The pressure at which the maximum zone-centre phonon frequency without LO shift of InAs (zinc blende) attains 216.7 cm⁻¹, to within 1.0 cm⁻¹, is to be determined. For this purpose, calculations are carried out with PBEsol using Quantum ESPRESSO. The settings open to calculation are restricted to 0, 1.5, 3 and 4.5 GPa.

A first calculation is made at 0 GPa, giving 209.7 cm⁻¹. A value that is too low was obtained in the first run, which used the end point of the range of settings. The remaining settings all lie on one side of it, and 3 GPa is taken next. It gives 223.4 cm⁻¹. A linear estimate from the last two runs places the target at about 1.5 GPa. The run is therefore made at 1.5 GPa, the nearest available setting, and yields 216.8 cm⁻¹. This is within the tolerance, and the search ends.